We have 8 crystals of space group Cm and want one whose minimum optical phonon frequency is 23.10 cm⁻¹, give or take 4.00 cm⁻¹. The minimum optical phonon frequency is calculated with PET-OMat-S in UPET, one candidate at a time. Earlier calculations already give the bulk modulus of each candidate, listed below.

| candidate | bulk modulus (GPa) |
|---|---|
| GaIn2AsP2 | 57.5 |
| Ni2SbAs | 113.5 |
| NbVW2Si5 | 194.2 |
| Y3Sc2InN6 | 165.0 |
| TaCr5N6 | 336.0 |
| YAlIn2N4 | 125.6 |
| Si4SnC5 | 184.4 |
| Al3Ga3As2N4 | 114.6 |

Previous calculations on crystals of space group Cm show a pattern: where the bulk modulus is higher, the minimum optical phonon frequency is mostly higher as well. This steers our choice. First up is NbVW2Si5, with a minimum optical phonon frequency of 109.01 cm⁻¹. Too high. Going to a lower bulk modulus, we tried Ni2SbAs (113.5 GPa) and got 23.19 cm⁻¹. The search ends with Ni2SbAs, whose result of 23.19 cm⁻¹ meets the target. In all, it needed two runs.